Among 8 films with (100) faces that contain gallium, a crystal with a work function of 4.313 eV ± 0.020 eV is sought. Candidates are calculated one after another using GPAW at the PBEsol level. The following values of mean nearest-neighbour distance were taken from earlier calculations on the candidates.

| candidate | crystal structure | film | mean nearest-neighbour distance (Å) |
|---|---|---|---|
| AlGa2Sb3(100) | Imm2 | 6.5 Å | 2.6479 |
| GaPt2Sb(100) | Pmn2_1 | 5.7 Å | 2.5280 |
| Al6Ga(100) | C2/m | 14.1 Å | 2.7864 |
| Ga3Sb2As(100) | Imm2 | 6.3 Å | 2.5269 |
| GaNi2As(100) | Pmn2_1 | 6.9 Å | 2.3148 |
| AlGa(100) | Cmmm | 10.1 Å | 2.8630 |
| Ta3Ga2(100) | P4/mbm | 3.4 Å | 2.6950 |
| Ta2AlGa4In(100) | – | 8 Å, In at the surface | 2.7109 |

Among films with (100) faces that contain gallium, a larger mean nearest-neighbour distance has mostly been found together with a smaller work function in earlier results, and the search is guided accordingly.

Starting with AlGa2Sb3(100), a value of 4.788 eV was obtained. Since the value was above the target, AlGa(100) was tried next, with a larger mean nearest-neighbour distance of 2.8630 Å. The result was 4.323 eV. The value falls within the tolerance, so the search was stopped at this crystal.